I searched for the pressure at which the mean nearest-neighbour distance of BaSrHf2O6 (Imm2) is 2.13 Å, give or take 0.01 Å, using PBEsol in the unnamed code. Runs are possible at 0, 5, 10 and 20 GPa and at no setting in between.

The run at 5 GPa came first, with 2.16 Å.

With the current value too high, and given that pressure usually brings the atoms closer together, the sensible next step was 10 GPa. It produced 2.14 Å.

Since that falls inside the tolerance, no further runs were needed. In total it took two runs.